### Which pressure yields the wanted lattice parameter a in TiN (rock salt)

Which pressure gives TiN (rock salt) a lattice parameter a of 4.224 Å? A deviation of up to 0.002 Å is accepted. The lattice parameter a is calculated with MEAM in LAMMPS 22 Jul 2025. The choice of setting is limited to 0, 2.5, 5, 7.5 and 10 GPa.

Start at 0 GPa. This gives 4.252 Å. The value so far is too high. Since pressure usually shortens the lattice parameters, the next setting is 5 GPa. It gives 4.229 Å. The direction was right, the step too small. Next is 7.5 GPa, which gives 4.218 Å. 5 GPa and 7.5 GPa are neighbours, and the target of 4.224 Å falls between their results. Neither is close enough. The better of the two is 5 GPa, at 4.229 Å. Between them, a straight line crosses 4.224 Å at about 6.1 GPa.